We want the transverse strain of Cd5Te2SeS2 (I-4m2) to be −0.9 %, give or take 0.1 %. The setting we change is the strain along [001] under uniaxial stress. Each run is a PBE calculation in Quantum ESPRESSO. Only a fixed set of settings can be run: -2.4, -1.2, +1.2 and +2.4 %.

First run: at −1.2 %, we get 0.5 %. With the value too high, we look to what we know: a crystal that is stretched in one direction usually shrinks across it. This points to +1.2 %, which gives −0.5 %. Draw a straight line through the last two results. It hits the target near +2.2 %. We run at +2.4 %, the closest setting we have, and get −0.9 %. That falls within the tolerance. We are done after three runs.